## Selecting, from crystals that contain calcium, a crystal of given band gap

The aim is to identify which of 15 crystals that contain calcium has a band gap of 6.1 eV, to within 0.2 eV. The band gap is calculated with LDA in Elk 10.4.9, one candidate at a time. The crystal structures used in these calculations had previously been relaxed with PBE. The following table lists the known mean atomic mass of each candidate.

| candidate | mean atomic mass (u) |
|---|---|
| Ca3PCl3 (Pm-3m) | 37 |
| CaIr2 (cubic Laves) | 142 |
| K2CaIN (P4/mmm) | 52 |
| SrCaNCl (R3m) | 44 |
| Ba3CaCl8 (Pm-3m) | 61 |
| CaAg2IN (P4/mmm) | 79 |
| Ca3MgF8 (Cmmm) | 25 |
| CaMn2Sb2 (P-3m1) | 79 |
| CaF2 (fluorite) | 26 |
| CaPd2P2 (I4/mmm) | 63 |
| CaMg2Sb2 (P-3m1) | 66 |
| CaS (zinc blende) | 36 |
| Ba3CaH8 (Pm-3m) | 38 |
| CaPd2As2 (I4/mmm) | 81 |
| CaCdO2 (P4/mmm) | 46 |

For crystals that contain calcium, previous results suggest that the mean atomic mass and the band gap tend to move in opposite directions: those with a higher mean atomic mass mostly have a smaller band gap. This serves as a guide in the present search. As the first candidate, CaPd2P2 is calculated, yielding a band gap of 0.0 eV. Since the result falls short of the target, the next candidate is chosen with a lower mean atomic mass. This is Ca3MgF8, with a mean atomic mass of 25 u, and its calculation yields 6.2 eV. The result matches the target of 6.1 eV within the tolerance, so this crystal is identified as the one sought.